**Finding the biaxial strain in the (001) plane that gives NdBi2BrO4 (P4/mmm) a chosen band gap**

Which biaxial strain in the (001) plane gives NdBi2BrO4 (P4/mmm) a band gap of 0.25 eV, within 0.02 eV? Calculations with r2SCAN, carried out in VASP 6.6.1, settle this. The geometries used here come from an earlier relaxation with PBEsol. Runs can be carried out at -2.4, -1.2, 0 and +1.2 %, and at no other setting.

The search begins at 0 %, which yields 0.36 eV.

This value is too high. One run does not show which way to move, so a second run is made at +1.2 %. It gives 0.24 eV.

This result is within the tolerance. No further run is needed.

By interpolating between the runs, a value of precisely 0.25 eV is expected near +1.10 %.